For Y2Sc2InN5 (R3m), I searched for the biaxial strain in the (0001) plane that gives a mean nearest-neighbour distance of 2.3252 Å within 0.0008 Å, using PBEsol in VASP. There are no runs outside 0, +0.5, +1 and +1.5 %, so intermediate settings cannot be checked.

A first run at +0.5 % yields 2.3193 Å. The value so far is too low. Since stretching a crystal usually moves its atoms apart, the next setting to try is +1.5 %, which gives 2.3302 Å. The last two runs, joined by a straight line, reach the target at roughly +1.04 %. At +1 %, the nearest possible setting, the result is 2.3247 Å. That is close enough to 2.3252 Å to be within the tolerance, so no further runs are needed.